We sought the biaxial strain in the (001) plane at which the minimum optical phonon frequency of YPtSb (half-Heusler) reaches 133.8 cm⁻¹, within 0.6 cm⁻¹, using PBEsol calculations in the unnamed plane-wave code. Within this study, runs can be made at -2, -1, 0, +1 and +2 % and at no other setting.

Our initial setting of +2 % gives 121.9 cm⁻¹. +1 % was tried next, because the first run, made at the end of the range of settings, gave a value that was too low and left candidates on one side only. It gave 127.2 cm⁻¹.

From a straight line through the two most recent points, the target lies at roughly -0.2 %. At 0 %, the closest setting available, we obtain 131.9 cm⁻¹. The last step went in the right direction but not far enough, so we continued to -1 %, which gives 134.1 cm⁻¹. This lies within the tolerance, and the search for 133.8 cm⁻¹ ended after four runs.